Which of 11 crystals of space group Pmmm has a density of states near the Fermi level of 0.583 states/eV per atom, within 0.040 states/eV per atom? The density of states near the Fermi level is calculated with PBEsol in SIESTA 5.4.2, one candidate at a time. From previous calculations, the volume per atom of every candidate is known. The table lists them.

```
candidate  volume per atom (Å³)
Ti3TaSi4                 14.559
MnFe2Co                  10.954
CoPdPtRu                 13.435
Zr3NbSi4                 17.062
ScVH2                    10.053
Ta3NbSi4                 15.428
CoNiCuPt                 11.956
HfTiSiGe                 16.424
TaNbW2                   16.506
FeNiPdPt                 13.064
CoNiPtW                  12.670
```

Among crystals of space group Pmmm, a larger volume per atom has mostly gone with a lower density of states near the Fermi level in earlier results. That is used here to pick candidates. We start with HfTiSiGe. Its density of states near the Fermi level comes out at 0.526 states/eV per atom. Since the value falls short, we turn to Ta3NbSi4, with a smaller volume per atom of 15.428 Å³. The result is 0.422 states/eV per atom. Against the rule of thumb, Ta3NbSi4 took the result further from the target. Clearly volume per atom is not the whole story, and we continue. Since the value falls short, we turn to Ti3TaSi4, with a smaller volume per atom of 14.559 Å³. The result is 0.584 states/eV per atom. This crystal fits the target, and the search ends here.